# The biaxial strain in the (0001) plane at which ScZnInO4 (R3m) reaches a target volume per atom

Which biaxial strain in the (0001) plane gives ScZnInO4 (R3m) a volume per atom of 13.209 Å³, within 0.020 Å³? We address this with PET-OMat-S calculations in UPET 0.3.1. Calculations are available only at 0, +0.5, +1 and +1.5 %.

The first run, at 0 %, gives 13.081 Å³. The result to date is too low. The next step follows from the fact that stretching a crystal usually gives it more volume. Setting +0.5 % gives 13.163 Å³. A linear estimate from the last two runs points to about +0.78 %. We run the closest available setting, +1 %. This yields 13.240 Å³. The target of 13.209 Å³ lies between the results for +0.5 % and +1 %. These are neighbouring settings. Neither result lies within the tolerance. The closest is +1 %, with 13.240 Å³. Linear interpolation reaches the target at about +0.80 %.

A complete list of runs, in order of execution, follows.

| strain (%) | volume per atom (Å³) |
|---|---|
| 0 | 13.081 |
| 0.5 | 13.163 |
| 1 | 13.240 |